The aim is to find the share of Si replaced by Ge that brings the lattice parameter a of Si2N2O (Cmc2_1) to 9.01 Å, with a tolerance of 0.02 Å. Runs were done with MACE-MPA-0+D3(BJ) in MACE. Runs can only be performed at the following settings: 0, 25, 50, 75 and 100 %.

The first run, at 75 %, gives 9.26 Å. As the result is too high and the direction is not yet clear from one point, 25 % was tried as well. This gives 9.02 Å. With this, the tolerance is satisfied and the search was stopped.